### Pressure as a control parameter for the lattice parameter a of Ag5AsBr2 (R-3m)

The lattice parameter a of Ag5AsBr2 (R-3m) was calculated with the unnamed plane-wave code at the PBEsol level for several values of the pressure, until a value of 4.3274 Å was reached within 0.0030 Å. Runs can be performed only at the settings 0, 0.5, 1 and 1.5 GPa, and no intermediate values are accessible.

The search was started at 0 GPa, where 4.3480 Å was found. The value obtained so far was too high. Since pressure usually shortens the lattice parameters, the search moved to 1 GPa, which gave 4.3082 Å.

A linear estimate from the previous two runs suggests 0.52 GPa. Accordingly, 0.5 GPa was chosen as the nearest available setting, yielding 4.3275 Å. With this value, the target is reproduced within the tolerance, and the search was terminated.

For reference, the runs discussed above are tabulated below in the order in which they were made.

```
pressure (GPa)   a (Å)
0               4.3480
1               4.3082
0.5             4.3275
```